The target is a work function of 3.49 eV, with a tolerance of 0.10 eV. There are 12 films with (001) faces that contain oxygen to choose from. Each work function comes from a PBE calculation in GPAW.

For reference, the table gives the mean nearest-neighbour distance of all candidates. The numbers are from earlier calculations.

```
candidate,crystal structure,film,mean nearest-neighbour distance (Å)
IrO2(001),rutile,8.0 Å,1.932
Ge5Te2O8(001),–,"9 Å, Te at the surface",1.930
SrMgFeO4(001),–,"12 Å, Mg at the surface",2.022
Ti2O3(001),Pnma,8.2 Å,1.956
SrFePbO4(001),–,"12 Å, Pb at the surface",2.093
Si2SnO6(001),C2/c,7.7 Å,1.681
MnFeO2(001),I4_1/amd,4.5 Å,2.146
Sr2FeO4(001),–,"12 Å, Sr at the surface",2.109
BaSrMnO4(001),–,"12 Å, Ba at the surface",2.130
SrMnPbO4(001),–,"12 Å, Pb at the surface",2.106
MgZnCuO3(001),–,"9 Å, Cu at the surface",2.071
VO2(001),rutile,5.7 Å,1.785
```

Among films with (001) faces that contain oxygen, a larger mean nearest-neighbour distance usually goes with a smaller work function. The search uses this to pick the next candidate. For SrMgFeO4(001), the first candidate, the work function is 4.66 eV. This is too high. So a crystal with a larger mean nearest-neighbour distance is next: MnFeO2(001), with 2.146 Å. It gives 3.49 eV. This matches the target of 3.49 eV within the tolerance. The search ends with this crystal.